The mean nearest-neighbour distance of AlAgSe2 (I-42d) is to be brought to 2.46 Å, within 0.01 Å. The required share of Se replaced by S is found by runs with PBEsol, done in GPAW 26.7.0. Calculations can be carried out at 0, 25, 50, 75 and 100 %, and at no other settings.

A first run at 50 % gives 2.36 Å. The value is too low. Which way to go cannot be told from one run. A second run at 25 % gives 2.37 Å. The last step went the right way, but not far enough. So 0 % is tried, further on. It gives 2.46 Å. The target of 2.46 Å is therefore reached within the tolerance. The search stops here.